Target: a density of states near the Fermi level of 1.572 states/eV per atom, within 0.050 states/eV per atom. Candidates: 11 crystals of space group P4/mmm. Each is calculated in turn with WC in SIESTA. Geometries were not relaxed here. They were taken from a relaxation with PBEsol.

Known mean atomic mass for each candidate:

```
candidate	mean atomic mass (u)
HfTi2PbO6	58
Fe3Co2Pd	65
Fe2Ni3Pt	80
Sr2ScVO6	37
Ti4CN3	31
La2NiSiO6	46
Hf2NiRu	129
Fe3Co2Pt	80
NiPt2Ru	137
NiPt	127
KLaSn2Se6	89
```

Among crystals of space group P4/mmm, those with a higher mean atomic mass mostly have a higher density of states near the Fermi level. The search uses this.

Starting with La2NiSiO6 gives a density of states near the Fermi level of 0.162 states/eV per atom. Too low. Next is a crystal with a higher mean atomic mass, NiPt2Ru at 137 u. Result: 1.552 states/eV per atom. That matches 1.572 states/eV per atom. Search done after two runs.